Using PET-OMat-S in UPET, I looked for the biaxial strain in the (001) plane that brings the density of Ni3PdSi2Ge2 (Pm) to 7.36 g/cm³, to within 0.01 g/cm³. Keep in mind that we can run it at -1.5, -1, -0.5 and 0 %, and at no other setting.

At -1 %, the first calculation gave 7.43 g/cm³. The value so far is too high. Since stretching a crystal usually lowers its density, the next setting belongs on the side that corrects this, so I tried -0.5 %, which gives 7.39 g/cm³. A straight line through the last two runs reaches the target at about -0.13 %. The nearest setting available is 0 %, which gave 7.36 g/cm³. That meets the target within the tolerance, so there was no need to go further. In all, the search used three runs.